### F (R-3m): pressure required for a given band gap

Calculations with r2SCAN+D4 in VASP 6.6.1 were used to find at which pressure the band gap of F (R-3m) came to 3.190 eV, within 0.040 eV. Structural relaxation had been carried out earlier with a different method, HSE06+D3. Calculations could be carried out only at 0, 2, 4, 6 and 8 GPa.

A first calculation at 2 GPa yielded 3.381 eV. The value lay above the target. Since a single run gave no direction, a second was made at 6 GPa, giving 3.041 eV. The straight line through the two most recent results crossed the target near 4.2 GPa. At 4 GPa, the nearest available setting, the result was 3.192 eV. This lay within the tolerance, and no further settings were tried.